Let's find the share of Pt replaced by Pd at which the lattice parameter a of Pt (fcc) hits 3.9426 Å, within 0.0010 Å. We use VASP 6.6.1 with PBE for each run. Keep in mind that runs are possible only at 0, 25, 50, 75 and 100 %, and at no other setting.

The first run is at 100 %, and it gives 3.9403 Å. Since the first run sat at one end of the range and its value was already too low, there is only one direction left to go. So we move to 50 %, which gives 3.9487 Å.

Putting a straight line through the last two results puts the target at roughly 86 %. The closest setting is 75 %, and there we get 3.9427 Å. That is within the tolerance, and the search stops after three runs.